We want the share of Si replaced by Sn at which Si3N4 (P6_3/m) has a density of 4.82 g/cm³. A deviation of up to 0.10 g/cm³ is acceptable. The calculations use MACE-MPA-0 in MACE. Runs are possible only at the settings 0, 16.7, 50, 83.3 and 100 %.

Step 1: run at 16.7 %. The value is 3.83 g/cm³.

The result is below the target. To learn which way the value moves, we run at 0 %. This gives 3.14 g/cm³.

The linear estimate is 41 %. Of the available settings, 50 % is nearest. It yields 4.80 g/cm³.

This lies within the tolerance, so we are done.